## Looking through films with (010) faces that contain selenium for the required ionisation energy

Among 11 films with (010) faces that contain selenium, I am looking for one with an ionisation energy of 5.607 eV, within 0.030 eV. I calculate the ionisation energy one candidate at a time with PBEsol in GPAW. The table below gives the band gap of each candidate, as known from earlier calculations.

| candidate | crystal structure | film | band gap (eV) |
|---|---|---|---|
| Hg2SeS(010) | Cm | 10.6 Å | 0.7 |
| GaCuSeS(010) | Cc | 11.5 Å | 1.1 |
| Ga2HgSe2(010) | C2/m | 9.3 Å | 0.8 |
| ZnCd2Te2Se(010) | Imm2 | 6.6 Å | 1.2 |
| Mg2SeS(010) | Pmmn | 16.0 Å | 1.9 |
| Na2CdSnSe4(010) | C2/m | 4.0 Å | 2.1 |
| ZnCdSe2(010) | Cm | 8.3 Å | 1.7 |
| Li2Ga2Se3S(010) | Cm | 5.9 Å | 1.5 |
| Cu2GeSe3(010) | Cc | 11.7 Å | 0.2 |
| Ge4Te2SeS(010) | Cm | 10.0 Å | 0.6 |
| Cd3Se2S(010) | Imm2 | 6.4 Å | 1.6 |

Among films with (010) faces that contain selenium, earlier results show that a larger band gap mostly goes with a higher ionisation energy. I let this guide which candidate to try. I started with Mg2SeS(010). Its ionisation energy comes out as 5.018 eV. The value is below the target. I therefore chose Na2CdSnSe4(010), with its larger band gap of 2.1 eV, and got 5.625 eV. With 5.625 eV for Na2CdSnSe4(010), the target of 5.607 eV is met. In all I made two runs.